The aim here is to find the biaxial strain in the (0001) plane at which the density of CdTiO3 (R-3) reaches 6.10 g/cm³, within 0.01 g/cm³. Calculations with LDA in CP2K 2026.2 provide the answer. Runs are available at -2, -1, 0, +1 and +2 % and at no other settings.

Starting at +2 %, the calculation returns 5.93 g/cm³.

So far the result is too low. Physics offers a guide here: stretching a crystal usually lowers its density. Following that hint, the next run uses +1 % and yields 5.98 g/cm³.

A linear estimate from the last two runs points to roughly -1.4 %, so the next run uses the nearest available setting, -1 %, and yields 6.10 g/cm³.

That falls inside the tolerance, which brings the search to a close.